## Selecting from crystals with the wurtzite structure by band gap

This section describes a search among 13 crystals with the wurtzite structure for a band gap of 1.156 eV, within a tolerance of 0.100 eV. Each candidate was calculated in turn with PBEsol as implemented in GPAW. The geometries entering these calculations come from a prior relaxation with r2SCAN. The following table gives the known mean atomic mass of each candidate.

| candidate | mean atomic mass (u) |
|---|---|
| AlN | 20.5 |
| ZnO | 40.7 |
| GaAs | 72.3 |
| MgS | 28.2 |
| InP | 72.9 |
| BAs | 42.9 |
| GaN | 41.9 |
| BP | 20.9 |
| GaSb | 95.7 |
| InN | 64.4 |
| GeSn | 95.7 |
| ZnSe | 72.2 |
| PtS | 113.6 |

Earlier results for crystals with the wurtzite structure show that those with a higher mean atomic mass mostly have a smaller band gap. We use this to guide the choice of candidates. We started with InN, which gives 0.000 eV. The result falls short of the target, which points to a crystal with a lower mean atomic mass. For GaN, with 41.9 u, the value is 1.940 eV. Fitting a straight line to the last two results gives a mean atomic mass of about 51.0 u for the target. The next candidate is BAs (42.9 u), the nearest one remaining, which gives 1.140 eV. The search is complete: this is the crystal being looked for.